We search among 15 crystals that contain niobium for a crystal with a formation energy of -1.466 eV/atom, within 0.100 eV/atom. We calculate the formation energy for one candidate at a time with PBEsol in Quantum ESPRESSO 7.5. We list the mean nearest-neighbour distance of all candidates, taken from earlier calculations, in the table below.

\begin{tabular}{lr}
\hline
candidate & mean nearest-neighbour distance (Å) \\
\hline
ZrTiNb2O8 (I4/mmm) & 2.132 \\
NbVO4 (Pmma) & 1.858 \\
NbAg (Pmma) & 2.736 \\
ZrNbCN (P3m1) & 2.228 \\
Ta2Nb2WGe5 (R-3m) & 2.576 \\
NbNiSi (half-Heusler) & 2.430 \\
Ta2NbCN2 (P3m1) & 2.210 \\
NbCuO3 (R-3c) & 1.962 \\
Ba2SrCaNb4O12 (I4/mmm) & 2.175 \\
TiNb3Al2Ru6 (P-3m1) & 2.646 \\
HfTiNbC3 (I4mm) & 2.173 \\
TiTaNbN3 (P3m1) & 2.144 \\
KLaTiNbO6 (F-43m) & 2.128 \\
ZrNbPb2O6 (P4mm) & 2.115 \\
ZrHfNb4N6 (C2/m) & 2.176 \\
\hline
\end{tabular}

In earlier results for crystals that contain niobium, crystals with a larger mean nearest-neighbour distance mostly show a higher formation energy. The search relies on this trend.

NbNiSi comes first, with a calculated formation energy of -0.417 eV/atom. This is too high, so we turn to a crystal with a smaller mean nearest-neighbour distance: ZrHfNb4N6, with a mean nearest-neighbour distance of 2.176 Å, gives -1.477 eV/atom. This makes it the crystal sought, and the search stops here.